### Matching a required minimum optical phonon frequency within a set of crystals of space group Imm2

Using LDA in CP2K, the minimum optical phonon frequency is calculated for one candidate after another, in order to find which of 12 crystals of space group Imm2 reaches 76.50 cm⁻¹ within 2.00 cm⁻¹. The mean nearest-neighbour distance of each candidate is known from earlier calculations and is listed below.

| candidate | mean nearest-neighbour distance (Å) |
|---|---|
| Al2GaSb2As | 2.510 |
| Al3BiAsP | 2.463 |
| SiGe2 | 2.379 |
| GaIn2SbAs2 | 2.531 |
| Al2InSb3 | 2.661 |
| In3BiAsP | 2.637 |
| Al3Sb2As | 2.513 |
| Si2Ge | 2.346 |
| Cd2HgTe2S | 2.670 |
| Ga3BiAsP | 2.458 |
| Al3SbAs2 | 2.469 |
| AlGaInP3 | 2.380 |

The choice is guided by earlier results for crystals of space group Imm2: where the mean nearest-neighbour distance is larger, the minimum optical phonon frequency mostly takes a smaller value.

The search begins with Cd2HgTe2S. Its minimum optical phonon frequency is calculated to be 22.05 cm⁻¹. The value is too low. Taking AlGaInP3 next, whose mean nearest-neighbour distance is 2.380 Å and thus smaller, gives 76.95 cm⁻¹. This crystal is therefore the one sought, and the search ends.